We searched 14 crystals of space group P3m1 that contain antimony for one with a maximum zone-centre phonon frequency without LO shift of 289.1 cm⁻¹, within 20.0 cm⁻¹, calculating the maximum zone-centre phonon frequency without LO shift of each candidate in turn with PET-OMAD-S in UPET 0.3.1.

The mean nearest-neighbour distance of each candidate was already known from earlier calculations and is listed below.

```
candidate	mean nearest-neighbour distance (Å)
AlB5Sb6	2.2926
AlGa2Sb2P	2.5006
Al3Ga3Sb5N	2.4647
In6SbAs2P3	2.5914
Al2BSb2As	2.3637
Al3Ga2BSb6	2.5552
AlSbAsN	2.1627
AlIn5Sb6	2.7793
Ga2InSbP2	2.4632
In2BSb2P	2.4217
Y3Sc2InSb6	2.9787
PdPtPbSb	2.7407
Al3Sb2P	2.5116
SrAl2InSb	2.8212
```

For crystals of space group P3m1 that contain antimony, earlier results had shown that the mean nearest-neighbour distance and the maximum zone-centre phonon frequency without LO shift mostly moved in opposite directions, with a larger mean nearest-neighbour distance giving a lower maximum zone-centre phonon frequency without LO shift. We relied on this when choosing.

1. In2BSb2P was taken first, and its maximum zone-centre phonon frequency without LO shift came out at 531.4 cm⁻¹.
2. With the result too high, we chose AlIn5Sb6, whose mean nearest-neighbour distance of 2.7793 Å was larger. Its calculation gave 305.9 cm⁻¹.

This was the crystal we had been looking for, and the search ended there.